### Searching crystals of three elements for a target elastic constant C33

The aim is to find, among 10 crystals of three elements, a crystal with an elastic constant C33 of 280.72 GPa, accepted within 9.00 GPa. Each candidate is calculated separately with MACE-MPA-0+D3(BJ), using MACE 0.3.16. For each candidate, the volume per atom is already known from previous calculations and is listed below.

<table>
<tr><th>candidate</th><th>structure</th><th>volume per atom (Å³)</th></tr>
<tr><td>SiGe5N8</td><td>I-4</td><td>11.219</td></tr>
<tr><td>LiInS2</td><td>R-3m</td><td>18.102</td></tr>
<tr><td>LaLuO3</td><td>P-3m1</td><td>14.210</td></tr>
<tr><td>GaInO3</td><td>R-3</td><td>11.339</td></tr>
<tr><td>Zn2PI</td><td>P3m1</td><td>25.342</td></tr>
<tr><td>Zr5SeS9</td><td>P3m1</td><td>22.352</td></tr>
<tr><td>La2GeI2</td><td>R-3m</td><td>36.105</td></tr>
<tr><td>YAlO3</td><td>R32</td><td>11.509</td></tr>
<tr><td>ZnSnO2</td><td>P4mm</td><td>16.503</td></tr>
<tr><td>K4IrO4</td><td>I4/m</td><td>17.982</td></tr>
</table>

Earlier results for crystals of three elements show that those with a larger volume per atom mostly have a lower elastic constant C33. The next candidate is chosen with this in mind.

For the first candidate, Zr5SeS9, the calculation gives 48.65 GPa.

To bring the value up, the next candidate should have a smaller volume per atom. The choice is SiGe5N8, at 11.219 Å³, which gives 276.76 GPa.

With this result inside the tolerance, the crystal is identified, and the workflow stops after two runs.